Which of 12 films that contain scandium has an ionisation energy of 3.711 eV, within 0.200 eV? Runs with r2SCAN+D3(BJ)-ATM in the unnamed plane-wave code test one candidate at a time.

Known values of band gap from earlier calculations are given in the table for each candidate.

\begin{tabular}{lrrr}
\hline
candidate & crystal structure & film & band gap (eV) \\
\hline
Sc3InN4(110) & P4/mmm & 11.4 Å & 1.25 \\
ScN(001) & rock salt & 20.3 Å & 0.29 \\
Sc3AlN4(11-20) & R-3m & 6.2 Å & 1.49 \\
YSc4GaN6(110) & – & 9 Å, Ga at the surface & 0.78 \\
YSc4InN6(110) & – & 9 Å, In at the surface & 0.87 \\
CuScO2(11-20) & R-3m & 4.8 Å & 2.32 \\
ScHfTaO6(100) & P4\_2nm & 7.2 Å & 3.86 \\
ScVO4(001) & I4\_1/a & 13.2 Å & 2.77 \\
Sc6TeO12(11-20) & R-3 & 9.2 Å & 3.80 \\
Sc2TaNbO8(010) & Cmmm & 3.5 Å & 2.62 \\
LaScO3(001) & Pnma & 5.6 Å & 3.94 \\
Sc4InN5(110) & I4/mmm & 9.1 Å & 1.24 \\
\hline
\end{tabular}

Earlier data on films that contain scandium: band gap and ionisation energy mostly rise together. So a larger band gap points to a higher ionisation energy. This guides the selection. Start with CuScO2(11-20). The run gives 4.068 eV. Too high. So the next candidate has a smaller band gap. This is Sc3AlN4(11-20), at 1.49 eV. Result: 3.797 eV. This is the crystal we were looking for. No further candidate is needed.